### Screening films that contain silicon by ionisation energy

Among 10 films that contain silicon, we look for an ionisation energy of 5.336 eV, within 0.090 eV. Calculations with r2SCAN in the unnamed plane-wave code test the candidates one after another.

We start from earlier calculations. They give the following mean nearest-neighbour distance for the candidates.

| candidate | crystal structure | film | mean nearest-neighbour distance (Å) |
|---|---|---|---|
| CaLi2SiO4(100) | I-42m | 5.0 Å | 1.770 |
| SiGeN2O(100) | P2_1 | 14.3 Å | 1.680 |
| TiSiC2(11-20) | P3m1 | 6.4 Å | 1.882 |
| SiGeO4(100) | C2/m | 4.4 Å | 1.763 |
| LaTaSi2O8(100) | I-4m2 | 6.9 Å | 1.724 |
| SnGeSiC(11-20) | R3m | 3.8 Å | 1.997 |
| AlSiP3(001) | Pnma | 9.1 Å | 2.242 |
| Ag2SiTe3(010) | Cmc2_1 | 7.6 Å | 2.558 |
| MgGa2SiN4(100) | I-42m | 9.1 Å | 1.815 |
| LaTaSiGeO8(100) | I-4m2 | 6.9 Å | 1.774 |

We can use a trend here. Earlier results for films that contain silicon show that the ionisation energy is mostly lower where the mean nearest-neighbour distance is larger. This points to the next candidate.

First up: CaLi2SiO4(100), with an ionisation energy of 6.834 eV.

Too high. We move to a larger mean nearest-neighbour distance and pick AlSiP3(001) (2.242 Å). The result is 5.362 eV.

That is close enough to 5.336 eV. The search ends after two runs.